# Finding the biaxial strain in the (0001) plane at which Ge4PbTe2Se3 (R3m) has the desired density

For Ge4PbTe2Se3 (R3m), the biaxial strain in the (0001) plane is sought at which the density equals 6.08 g/cm³ to within 0.01 g/cm³. The calculations use r2SCAN in VASP. Only the settings -1.2, 0, +1.2 and +2.4 % are available for runs.

At 0 %, the first calculation yields 6.19 g/cm³. The value obtained is too high. Physically, stretching a crystal usually lowers its density. The search accordingly proceeds to +1.2 %, with a result of 6.14 g/cm³.

A linear estimate through the two latest runs gives about +2.6 %. The run at the nearest setting, +2.4 %, yields 6.08 g/cm³. The result lies within the tolerance of the target value, so the search is complete after three runs.